### Among crystals that contain boron, a crystal with the wanted minimum direct gap

Out of 10 crystals that contain boron, we want the one with a minimum direct gap of 0.864 eV within 0.090 eV. The minimum direct gap comes from WC calculations in FLEUR MaX-R8.1, done candidate by candidate. The crystal structures were relaxed beforehand with PBEsol, not with the method used for these values.

Below is the mean atomic mass of each candidate, known before the search starts.

| candidate | structure | mean atomic mass (u) |
|---|---|---|
| InBN2 | P3m1 | 38.4 |
| B2BiAs | P-4m2 | 76.4 |
| BP | wurtzite | 20.9 |
| AlBP2 | P3m1 | 24.9 |
| InBN2 | R3m | 38.4 |
| GaBAs2 | P-4m2 | 57.6 |
| AlBAs2 | P3m1 | 46.9 |
| AlBN2 | P3m1 | 16.5 |
| Al2BP3 | P3m1 | 26.3 |
| AlBAs2 | R3m | 46.9 |

To pick candidates we lean on earlier results for crystals that contain boron: those with a higher mean atomic mass mostly have a smaller minimum direct gap.

For Al2BP3, the first candidate, the minimum direct gap is 1.206 eV.

Too high. The next candidate is InBN2 (P3m1), with a higher mean atomic mass of 38.4 u, and it gives 0.804 eV.

The result lies within the tolerance, so this crystal is the one we wanted.